# Selecting from crystals of the NiAs type by Fermi velocity

Among 12 crystals of the NiAs type, one with a Fermi velocity of 10.00 ×10⁵ m/s, within 0.20 ×10⁵ m/s, is sought. Candidates are calculated one at a time with HSE06 in the unnamed code. The volume per atom of each candidate, known from earlier calculations, is listed below.

| candidate | volume per atom (Å³) |
|---|---|
| NiSn | 16.89 |
| CoS | 12.23 |
| PtSn | 20.14 |
| IrPb | 20.67 |
| NbSe | 17.39 |
| NbS | 15.25 |
| PdGe | 16.72 |
| CoSn | 16.41 |
| TiSi | 14.67 |
| RhSn | 18.81 |
| TiGe | 17.70 |
| PdSn | 20.04 |

For crystals of the NiAs type, earlier results show that a larger volume per atom mostly goes with a higher Fermi velocity, and this guides the choice.

The first candidate is NiSn, with a Fermi velocity of 9.61 ×10⁵ m/s. This result is too low, so a crystal with a larger volume per atom is taken next: TiGe, with a volume per atom of 17.70 Å³. It gives 4.20 ×10⁵ m/s. Contrary to the rule of thumb, TiGe lies further from the target, which shows that the volume per atom does not decide alone. The search continues. Since the result is too low, IrPb is taken next, with its larger volume per atom of 20.67 Å³. It gives 9.95 ×10⁵ m/s. The crystal sought is thus found, its value meeting the target of 10.00 ×10⁵ m/s within the tolerance.